Finding the share of Zn replaced by Cd that gives MgZn3O4 (Amm2) a set volume per atom

Find, with SCAN in VASP 6.6.1, the share of Zn replaced by Cd that gives MgZn3O4 (Amm2) a volume per atom of 12.31 Å³ within 0.20 Å³. The search is restricted to the settings 0, 33.3, 66.7 and 100 %.

The first run, at 100 %, gives 15.74 Å³. With the extreme setting the value is too high, which leaves settings on one side only. 66.7 % comes next and gives 14.55 Å³.

The last two runs, joined by a straight line, point to about 4 %. At 0 %, the closest available, the result is 12.27 Å³. This is within the tolerance of the target, so the search ends.